Target: an effective electron mass of 0.43 mₑ within 0.02 mₑ, among 13 crystals that contain bismuth. Each candidate is calculated in turn with rev-vdW-DF2 in VASP. Earlier calculations give the following values of band gap for the candidates:

| candidate | structure | band gap (eV) |
|---|---|---|
| Ge2Bi2Se5 | P-3m1 | 0.3 |
| GeBiSbTe4 | P2_1/m | 0.4 |
| BiBr3 | C2/m | 2.6 |
| InBi3S6 | R3m | 0.7 |
| BiSbS3 | Cm | 0.6 |
| Bi3Sb3Te3Se4S2 | P1 | 0.5 |
| Bi2BrClO2 | P4mm | 2.3 |
| Pb2Bi2Se5 | P-3m1 | 0.3 |
| Bi4SeS3Cl4 | Pm | 1.7 |
| Bi2TeSe2 | R-3m | 0.5 |
| LiBiO2 | P4mm | 1.6 |
| Bi4Se3SCl4 | Pm | 1.6 |
| Ca2Bi2Se5 | P-3m1 | 0.8 |

The choice is guided by earlier results for crystals that contain bismuth: where the band gap is larger, the effective electron mass is mostly larger as well.

BiBr3 comes first and gives 0.60 mₑ. Too high, hence a smaller band gap. Bi4SeS3Cl4, at 1.7 eV, gives 0.44 mₑ. With the result inside the tolerance of the target, this crystal is the one sought. The search took two runs.